Which of 16 crystals that contain hafnium has an effective hole mass of 0.551 mₑ, within 0.040 mₑ? We calculate the effective hole mass with PBEsol in the unnamed code, one candidate at a time. First, the band gap of every candidate. Earlier calculations give these values:

```
candidate,structure,band gap (eV)
ZrHf2TiO8,I-4,3.45
La2MgHfO6,R3,4.35
Zr2Hf2TiO10,R-3m,2.02
HfNiGe,half-Heusler,0.61
Zr2Hf2GeO10,R-3m,2.35
MgHfTiO5,Amm2,3.09
SrHfO3,P6_3/mmc,3.70
HfNiSi,half-Heusler,0.73
LaHfNO2,I2_12_12_1,2.39
Hf2SiSnO8,Immm,2.04
HfSnO4,P-3m1,2.28
HfTiSi2S8,I-4m2,0.90
HfSnS4,I-4,1.43
HfTiO4,P-3m1,3.56
ZrHf2Si3N8,P1,2.60
Zr4Hf2Ni3Pt3Ge6,P-4m2,0.45
```

We can lean on earlier results for crystals that contain hafnium. In those, crystals with a larger band gap mostly had a larger effective hole mass. The choice follows this trend. The first candidate is Zr4Hf2Ni3Pt3Ge6. Its effective hole mass comes out as 0.507 mₑ. That is too low. So next we pick a crystal with a larger band gap: HfNiSi, at 0.73 eV. It gives 0.723 mₑ. A linear estimate through the last two points gives a band gap of about 0.51 eV. Among the remaining crystals, HfNiGe is nearest (0.61 eV). We get 0.534 mₑ. This is the crystal we were looking for.